# Screening crystals of two elements for a target minimum direct gap

Among 13 crystals of two elements, the one with a minimum direct gap of 1.79 eV, within 0.06 eV, was sought by calculating one candidate after another with TPSS in VASP 6.6.1. Before these calculations, all structures were relaxed with PBE+D3(BJ). The mean atomic mass, already known for each candidate, is listed in the following table.

```
candidate,structure,mean atomic mass (u)
MoSe2,P6_3/mmc,84.6
Bi2Te3,R-3m,160.2
HfSe2,CdI2 type,112.1
WS2,P6_3/mmc,82.7
HfS2,CdI2 type,80.9
WS2,R3m,82.7
AlCl3,C2/m,33.3
MoS2,P6_3/mmc,53.4
MoSe2,R3m,84.6
WSe2,P6_3/mmc,113.9
SnS2,CdI2 type,60.9
ZrS2,CdI2 type,51.8
Sb2Te3,Pnma,125.3
```

For crystals of two elements, previous results indicate that the minimum direct gap is mostly smaller when the mean atomic mass is higher, and the search made use of this.

AlCl3 is taken first, and its minimum direct gap comes to 5.52 eV. To bring the value down, the search moves to a higher mean atomic mass and takes Sb2Te3 (125.3 u), which gives 0.47 eV. Drawing a straight line through the last two points gives a mean atomic mass of roughly 101.3 u for the target, and the nearest remaining candidate, HfSe2 (112.1 u), yields 1.45 eV. As the result falls short of the target, MoSe2 (P6_3/mmc), with a lower mean atomic mass of 84.6 u, is calculated next and gives 1.47 eV. Since the result lies below the target, the next candidate has a lower mean atomic mass. It is HfS2, at 80.9 u, and it gives 1.86 eV. The value is too high, which points to a crystal with a higher mean atomic mass, and WS2 (P6_3/mmc), whose mean atomic mass is 82.7 u, yields 1.83 eV. This is the crystal the search was looking for, so no further candidates were examined.